## Finding the thickness of a film with (11-20) faces at which Hf3N2 (R3m) reaches a target mean nearest-neighbour distance

In this protocol the thickness of a film with (11-20) faces is varied until the mean nearest-neighbour distance of Hf3N2 (R3m), calculated with SevenNet-0 in SevenNet, matches 2.112 Å within 0.002 Å. Only the settings 4.8, 6.4, 8 and 9.6 Å are admissible in the runs, which means that the search proceeds over these values alone.

At 8 Å, the starting point of the search, the result is 2.152 Å. Since the value is too high and a single point cannot indicate which way to proceed, a second run at 9.6 Å follows. It gives 2.160 Å. The last step went the wrong way, so the next run is made on the other side, at 6.4 Å, and gives 2.125 Å. Moving on in the same direction, as the last step did not go far enough, we calculate at 4.8 Å and obtain 2.111 Å. The result therefore agrees with the target of 2.112 Å within the tolerance, and no further runs are needed.